For La2LuYO6 (P3m1), we search for the biaxial strain in the (0001) plane that brings the volume per atom to 14.16 Å³, within 0.02 Å³. Each run uses PBEsol in VASP. Only the settings -3, -2, -1 and 0 % are available for a run, and the search stays within them.

The first run, at −3 %, gives 13.98 Å³.

So far the value is too low. We know that stretching a crystal usually gives it more volume. This points to −1 % as the next setting, and it yields 14.20 Å³.

The target lies between the results at −3 % and −1 %, so the next run is at −2 %, between them. It gives 14.09 Å³.

The target of 14.16 Å³ lies between the results for −2 % and −1 %, two neighbouring settings, but neither result falls within the tolerance. The closest is −1 %, with 14.20 Å³. A straight line between the two results reaches the target at about −1.4 %.

We now gather the runs described so far into one table, keeping the order in which they are carried out.

```json
[
  {"strain (%)": -3, "volume per atom (Å³)": 13.98},
  {"strain (%)": -1, "volume per atom (Å³)": 14.20},
  {"strain (%)": -2, "volume per atom (Å³)": 14.09}
]
```